## Picking from crystals that contain oxygen a crystal with the right band gap

I looked for one of 11 crystals that contain oxygen with a band gap of 2.1 eV within 0.2 eV, calculating the candidates one by one with PBEsol in VASP 6.6.1.

The candidates' formation energies, from calculations done earlier, are set out in this table:

```
candidate              formation energy (eV/atom)
NbSnO4 (R-3m)                             -2.0840
HfSi2O6 (C2)                              -3.0330
Na2VNO6 (R32)                             -1.4406
SrCa2IrO6 (Fm-3m)                         -1.8773
Cr3WO8 (Cmmm)                             -2.0861
SiCO4 (C2)                                -1.9605
CoHgSeO (P3m1)                            -0.2761
K2CaTiO4 (Pmm2)                           -2.3208
BaSrHfTiO6 (P4_2/mmc)                     -3.3497
Ra2SrP2O8 (R-3m)                          -2.9398
Hf3GeO8 (Pmm2)                            -3.0770
```

I chose candidates with one trend in mind: in earlier results for crystals that contain oxygen, those with a higher formation energy tend to have a smaller band gap. CoHgSeO was calculated first and gave a band gap of 0.0 eV. Too low, so I moved to a crystal with a lower formation energy, namely Na2VNO6 (-1.4406 eV/atom), which gave 2.0 eV. So this is the crystal in question, and the search ended after two runs.